# Crystals that contain aluminium screened for shear modulus

The search looks among 14 crystals that contain aluminium for one with a shear modulus of 51 GPa ± 2 GPa. Candidates are calculated one by one with SevenNet-0 in SevenNet 0.13.0.

The table below lists the mean nearest-neighbour distance of every candidate, taken from earlier calculations.

| candidate | structure | mean nearest-neighbour distance (Å) |
|---|---|---|
| Al3BAs2P2 | Pm | 2.23 |
| Al2SnO5 | Cmcm | 1.90 |
| MgAl2O4 | spinel | 1.94 |
| AlInCu2O4 | C2/m | 1.91 |
| Al4NiAgIr2 | Cmmm | 2.61 |
| ZnAl3FeNi3 | P4mm | 2.47 |
| MnAl2Ru | P4/mmm | 2.59 |
| Ti2Al3Cu | Cm | 2.65 |
| AlInCdO4 | Imma | 2.03 |
| Al6Sb5As | P3m1 | 2.63 |
| Al2NiCu | Cm | 2.48 |
| AlGa3In2N6 | P3m1 | 1.99 |
| AlGa2In3N6 | Cm | 2.02 |
| Al3In5O12 | P1 | 1.98 |

For crystals that contain aluminium, earlier results indicate that the shear modulus is mostly lower where the mean nearest-neighbour distance is larger. The choice of candidates follows this trend.

The search begins with MgAl2O4, which gives 88 GPa. Since the value is above the target, the next candidate has a larger mean nearest-neighbour distance: ZnAl3FeNi3 at 2.47 Å, giving 50 GPa. With this result the crystal in question is found, after two runs.